Which of 10 crystals that contain arsenic has a lattice thermal conductivity at 300 K of 20.06 W/(m K), to within 0.50 W/(m K)? I answer it with PBEsol in the unnamed plane-wave code, one candidate after another.

From earlier calculations, the candidates have the following values of Debye temperature.

| candidate | structure | elastic Debye temperature (K) |
|---|---|---|
| Ga5SbAsP3 | R3m | 346 |
| GaAs | zinc blende | 333 |
| Ga2In5As7 | R3m | 254 |
| Al3In2As2P3 | R3m | 354 |
| In7As6P | R3m | 243 |
| In6SbAs4P | P3m1 | 230 |
| AlInBAs3 | Cm | 359 |
| In2BiAs | I-42d | 180 |
| GaIn6As7 | R3m | 245 |
| AlGa2Sb2As | Imm2 | 287 |

Earlier results for crystals that contain arsenic show that those with a higher Debye temperature mostly have a higher lattice thermal conductivity at 300 K, and I use that to guide the choice.

First comes Ga5SbAsP3. Its lattice thermal conductivity at 300 K is 18.18 W/(m K). The value is too low. Next is AlInBAs3, with a higher Debye temperature of 359 K, and it gives 20.38 W/(m K). This lies within the tolerance, so the search ends with this crystal after two runs.